## Finding a crystal among films with (001) faces that has the wanted ionisation energy

Question: which of 9 films with (001) faces reaches an ionisation energy of 4.73 eV, to within 0.06 eV? Candidates are run one after another with PBEsol in VASP.

Earlier calculations have already provided the band gap for all candidates. They are:

```
candidate      crystal structure                     film  band gap (eV)
HfSnO4(001)               P2_1/c                   10.7 Å          2.372
HfTiTeO3(001)                  –   7 Å, Te at the surface          0.493
AlGaInN3(001)               P2_1                    9.8 Å          1.614
Sc2InN3(001)                   –  10 Å, Sc at the surface          0.689
YWN3(001)                   C2/c                   11.6 Å          1.642
Cu2S(001)               P4_32_12                    7.8 Å          0.947
Ta2NbN5(001)                   –  10 Å, Nb at the surface          1.171
Zn3AsP5(001)                   –  14 Å, As at the surface          1.330
SnS2(001)                  Fd-3m                   10.4 Å          0.865
```

Among films with (001) faces, a larger band gap has mostly gone with a higher ionisation energy in earlier results, and the search uses that as a guide. We start with HfSnO4(001), which gives 6.73 eV. Too high. We move to a smaller band gap and try Ta2NbN5(001) (1.171 eV), which gives 4.64 eV. Drawing a straight line through the last two points, the target should sit near a band gap of 1.223 eV. Zn3AsP5(001) is nearest among those left, with 1.330 eV, and comes out at 4.79 eV. That fits, so the search stops with this crystal.